The question now is which of 16 crystals that contain hafnium has a maximum zone-centre phonon frequency without LO shift of 452 cm⁻¹, to within 20 cm⁻¹. I calculate the maximum zone-centre phonon frequency without LO shift with PET-OMat-S in UPET, one candidate at a time.

From earlier calculations I already know the mean nearest-neighbour distance of each candidate:

| candidate | structure | mean nearest-neighbour distance (Å) |
|---|---|---|
| Ba2HfO4 | I4/mmm | 2.27 |
| Hf2Ni | I4/mcm | 2.68 |
| Zr6HfRuN8 | P2/m | 2.24 |
| Hf2RuN3 | I4/mmm | 2.15 |
| ZrHfNb2N4 | Cmmm | 2.24 |
| HfV2WN4 | P3m1 | 2.13 |
| Li3Hf2Ir3B | R3m | 2.23 |
| HfTiCuP3 | Pmm2 | 2.53 |
| HfTaNb2N4 | P4mm | 2.22 |
| ZrHfGe2O8 | P422 | 1.87 |
| HfWSi2Ge2 | C2 | 2.61 |
| Hf5CN4 | R-3m | 2.27 |
| KHf2InSe6 | Amm2 | 2.71 |
| HfNbPb2S6 | Pmm2 | 2.48 |
| HfTiGe2 | P4/mmm | 2.66 |
| HfMo2N3 | C2/m | 2.19 |

Earlier results tell me that, for crystals that contain hafnium, the maximum zone-centre phonon frequency without LO shift mostly goes down when the mean nearest-neighbour distance goes up. This guides which candidate I try next.

1. I start with HfTaNb2N4, whose maximum zone-centre phonon frequency without LO shift comes out at 578 cm⁻¹.
2. That is too high, so I turn to a crystal with a larger mean nearest-neighbour distance: HfNbPb2S6, at 2.48 Å. It gives 446 cm⁻¹.

That meets the target 452 cm⁻¹ within the tolerance, so the search ends with this crystal.